**Finding a chosen maximum zone-centre phonon frequency without LO shift in one of the crystals that contain scandium**

Goal: find among 9 crystals that contain scandium one with a maximum zone-centre phonon frequency without LO shift of 666.9 cm⁻¹ within 5.0 cm⁻¹. Candidates are calculated one after another using PET-OMAD-S+D3(BJ) in UPET 0.3.1. The following table gives the bulk modulus of each candidate. All values come from earlier calculations.

```
candidate   structure  bulk modulus (GPa)
YSc2In2N5         R3m              186.85
Sc2AlInN4        P3m1              147.76
ScSbTe2Se      P2_1/m               40.78
Sc5Al2N7         R-3m              227.14
Sc2AlGa2N5        R3m              229.18
YSc6N7           R-3m              198.73
ScAl2GaN4        R-3m              236.85
YScAl2N4        P-42m              162.90
YSc2InN4         C2/m              191.03
```

Earlier results for crystals that contain scandium show a trend. Those with a higher bulk modulus mostly have a higher maximum zone-centre phonon frequency without LO shift. This guides the choice of the next candidate.

ScAl2GaN4 is calculated first. It gives 762.5 cm⁻¹. That is too high. Next comes a crystal with a lower bulk modulus: YSc6N7, at 198.73 GPa. It gives 666.7 cm⁻¹. The target was 666.9 cm⁻¹. This crystal meets it. No further candidates are needed.